The task is to find the biaxial strain in the (001) plane that brings the volume per atom of Ta2SbAsO8 (P1) to 13.97 Å³, within 0.03 Å³. Each run is a calculation with PET-OMat-S in UPET 0.3.1. The calculations are limited to the settings -1.5, -0.75, 0, +0.75 and +1.5 %.

Start with a run at 0 %. This gives 13.68 Å³. The value so far is too low. We know that stretching a crystal usually gives it more volume. This tells us which side to search. The next setting is +1.5 %, and it gives 13.97 Å³. That is close enough to 13.97 Å³. No further run is needed.